# The work function of films that contain silicon: a targeted search

The question addressed here is which of 14 films that contain silicon has a work function of 4.70 eV, within 0.03 eV. The work function is calculated with PBE in Quantum ESPRESSO, one candidate at a time.

The following table lists the mean nearest-neighbour distance of the candidates, taken from earlier calculations.

```json
[
  {"candidate": "Ni2SiGe(010)", "crystal structure": "P2_1/m", "film": "5.1 Å", "mean nearest-neighbour distance (Å)": 2.280},
  {"candidate": "BaCaSi2(001)", "crystal structure": "–", "film": "8 Å, Ba at the surface", "mean nearest-neighbour distance (Å)": 2.751},
  {"candidate": "HfTiSi4(010)", "crystal structure": "Amm2", "film": "3.6 Å", "mean nearest-neighbour distance (Å)": 2.435},
  {"candidate": "SiC(001)", "crystal structure": "rock salt", "film": "8.1 Å", "mean nearest-neighbour distance (Å)": 2.022},
  {"candidate": "V2CoRuSi2(100)", "crystal structure": "Pmn2_1", "film": "3.7 Å", "mean nearest-neighbour distance (Å)": 2.327},
  {"candidate": "TiMoSi4(110)", "crystal structure": "F222", "film": "8.2 Å", "mean nearest-neighbour distance (Å)": 2.490},
  {"candidate": "WSiGe(100)", "crystal structure": "I4mm", "film": "4.9 Å", "mean nearest-neighbour distance (Å)": 2.524},
  {"candidate": "NbPdSi(001)", "crystal structure": "Pnma", "film": "11.2 Å", "mean nearest-neighbour distance (Å)": 2.527},
  {"candidate": "TiNbSi2Ge2(100)", "crystal structure": "C2", "film": "6.5 Å", "mean nearest-neighbour distance (Å)": 2.594},
  {"candidate": "Hf2SiPb(100)", "crystal structure": "Pmn2_1", "film": "4.0 Å", "mean nearest-neighbour distance (Å)": 2.770},
  {"candidate": "CoSi(001)", "crystal structure": "P2_13", "film": "8.9 Å", "mean nearest-neighbour distance (Å)": 2.308},
  {"candidate": "Si3C(11-20)", "crystal structure": "R3m", "film": "5.1 Å", "mean nearest-neighbour distance (Å)": 1.985},
  {"candidate": "HfSi(110)", "crystal structure": "NiAs type", "film": "9.7 Å", "mean nearest-neighbour distance (Å)": 2.677},
  {"candidate": "Si2GeC5(010)", "crystal structure": "Cm", "film": "4.5 Å", "mean nearest-neighbour distance (Å)": 1.651}
]
```

In earlier results for films that contain silicon, the mean nearest-neighbour distance and the work function mostly move in opposite directions: a larger mean nearest-neighbour distance goes with a smaller work function. This is used to select candidates.

The search begins with TiNbSi2Ge2(100), which gives 4.26 eV. Since the value is too low, a candidate with a smaller mean nearest-neighbour distance follows, namely HfTiSi4(010) with 2.435 Å. The calculation gives 4.53 eV. A straight line through the last two results puts the target at a mean nearest-neighbour distance of about 2.335 Å. Of the remaining candidates, V2CoRuSi2(100) comes nearest (2.327 Å), and it gives 4.65 eV. A straight line through the last two results puts the target at a mean nearest-neighbour distance of about 2.282 Å. Ni2SiGe(010) comes nearest among those left, at 2.280 Å. It gives 4.52 eV. Against the rule of thumb, Ni2SiGe(010) lies further from the target than the previous candidate. The mean nearest-neighbour distance alone therefore does not determine the result, and the search proceeds. With the value too low, SiC(001) is chosen next for its smaller mean nearest-neighbour distance of 2.022 Å. Its result is 4.68 eV. This identifies the crystal sought, after five runs.